## Matching a wanted band gap among crystals that contain tin

This section looks for one among 13 crystals that contain tin with a band gap of 0.427 eV, within 0.100 eV. Candidates are calculated one at a time with LAK in VASP. The structures used here come from an earlier relaxation with r2SCAN. The table below lists the mean atomic mass of each candidate. These values are already known.

| candidate | structure | mean atomic mass (u) |
|---|---|---|
| La2NiSnO6 | P4/mmm | 55.1 |
| Ag2PdSn | P2_1/m | 110.2 |
| SiGe2SnO8 | Pmmm | 35.0 |
| SiSn3O8 | C2/m | 42.7 |
| MgZn6SnO8 | Cm | 41.5 |
| Ge2SnTe2Se | P3m1 | 99.7 |
| CuAu5Sn6 | R-3 | 146.7 |
| Ni3Sn | Fm-3m | 73.7 |
| PdPtSn8 | C222 | 125.1 |
| CuAuSn2 | R3 | 124.5 |
| PtSn3P2 | P1 | 102.2 |
| RbSn2P3O12 | R-3 | 33.8 |
| Si3Ge2Sn3C4 | Cm | 52.8 |

The choice is guided by earlier results. For crystals that contain tin, those with a higher mean atomic mass mostly show a smaller band gap. The first candidate is Ag2PdSn. Its band gap comes out as 0.000 eV. The result is too low. The next candidate is Ge2SnTe2Se, with a lower mean atomic mass of 99.7 u. It gives 0.631 eV. A linear estimate from the last two results places the target near a mean atomic mass of 103.1 u. The closest remaining candidate is PtSn3P2 (102.2 u). It gives 0.000 eV. No crystal met the target. The search rule and the computed values together suggest a mean atomic mass of 99.7 u to 102.2 u. Every untried candidate lies outside this range. In total, three runs were made. The closest result was 0.631 eV, obtained for Ge2SnTe2Se.